The question is which share of O replaced by Cl gives BaTiO3 (Amm2) a distance to the site's neighbours of 2.3770 Å, within 0.0100 Å. It is answered by calculations with SevenNet-0+D3(BJ), carried out in SevenNet 0.13.0. Calculations are available only at the following settings: 0, 5.56, 8.33 and 16.67 %.

The first setting tried is 16.67 %, and the value there is 2.4188 Å. The first run was made at a setting at one end of the range, and its value was too high, so only settings on one side remain. The next run therefore uses 5.56 %, which gives 2.3508 Å. A linear estimate from the last two runs puts the target at about 9.8 %. The closest setting available is 8.33 %, and it gives 2.3803 Å. This is within the tolerance, and the search ends after three runs.